For Zr2Pb3O7 (I4/mmm), the pressure is sought at which the lattice parameter a comes to 4.0967 Å, with a tolerance of 0.0050 Å. Each run is a PBEsol calculation in Quantum ESPRESSO. Calculations are available only at 0, 3, 6 and 12 GPa.

Beginning at 6 GPa, the calculation returns 4.0868 Å.

So far the value is too low. It is known that pressure usually shortens the lattice parameters. The next run accordingly used 0 GPa and obtained 4.1380 Å.

With the target bracketed by 0 GPa and 6 GPa, the next calculation uses 3 GPa, yielding 4.1112 Å.

No available setting meets the tolerance. The results for 3 GPa and 6 GPa, which are neighbours, bracket the target of 4.0967 Å without reaching it. Of the two, 6 GPa comes closest at 4.0868 Å. Linear interpolation places the target at about 4.8 GPa.